**Finding the biaxial strain in the (110) plane that gives C (diamond) a target volume per atom**

For C (diamond), we look for the biaxial strain in the (110) plane giving a volume per atom of 5.90 Å³, accepting results within 0.02 Å³. The calculations use PBEsol+D3(BJ) in VASP 6.6.1. Calculations can be carried out only at 0, +1, +2 and +3 %, so any answer is restricted to these settings.

At 0 %, the initial run yields 5.57 Å³.

At this point the result is too low. It is known that stretching a crystal usually gives it more volume, so the search moves to +2 %, obtaining 5.78 Å³.

The last two runs, joined by a straight line, point to about +3.1 %. Running at the nearest available setting, +3 %, gives 5.89 Å³.

With this value inside the tolerance, the workflow finishes.